Adjusting the thickness of a hydrogen-capped film with (110) faces to set the electron affinity of GeSn (zinc blende)

The task here is to find the thickness of a hydrogen-capped film with (110) faces at which the electron affinity of GeSn (zinc blende) comes to 3.332 eV, within 0.030 eV. We answer it by calculation with LDA in CP2K. For this question the available settings are 4.3, 6.5, 8.6 and 10.8 Å, and the answer must be drawn from among them.

At 8.6 Å, the starting point, the result is 3.425 eV. Too high, then. To learn which way the value moves, a second run is made at 4.3 Å, yielding 3.019 eV.

The target thus lies between the results at 4.3 Å and 8.6 Å, so the next run is made at 6.5 Å, between the two. It gives 3.339 eV. That is within the tolerance, and the search stops here.